Matching a desired maximum gap near the Fermi level within point defects in crystals that contain tin

Which of 12 point defects in crystals that contain tin has a maximum gap near the Fermi level of 1.91 eV, within 0.06 eV? Candidates are calculated one at a time with optB88-vdW in CP2K. Previous calculations give the distance to the site's neighbours of all candidates. They are shown in the following table.

```
candidate,crystal structure,defect,mean distance to neighbours (Å)
GeSnO4,Cmmm,"Si-doped, cell of 24 atoms",1.85
PtSnS4,P-3m1,"Bi-doped, +2% biaxial strain in the (0001) plane, cell of 24 atoms",2.73
YNbNi2Sn2,R3m,"Ca-doped, cell of 24 atoms",3.03
SnSb2Te4,R-3m,"I-doped, cell of 28 atoms",3.30
SnC,wurtzite,"Al-doped, cell of 36 atoms",2.07
SrSnO3,Pnma,"In-doped, cell of 40 atoms",2.18
Si11Sn,Cm,4.55% Ga,2.43
SiSn3C4,P-43m,"P-doped, cell of 32 atoms",2.44
CdSnO3,C2/m,25% Sb,2.13
BaAu2SnS4,C222_1,"In-doped, cell of 32 atoms",2.53
Ga4SnO8,C2/m,"Al-doped, cell of 26 atoms",1.79
SnPbTeS,R3m,"I-doped, cell of 28 atoms",3.43
```

Earlier results for point defects in crystals that contain tin show that those with a larger distance to the site's neighbours mostly have a smaller maximum gap near the Fermi level. This guides the choice among the candidates. For Ca-doped YNbNi2Sn2, the first candidate, the maximum gap near the Fermi level is 0.32 eV. Since the value is too low, Al-doped Ga4SnO8 is taken next for its smaller distance to the site's neighbours of 1.79 Å. The result is 1.94 eV. This value is within the tolerance. The search ends with this crystal, after two runs.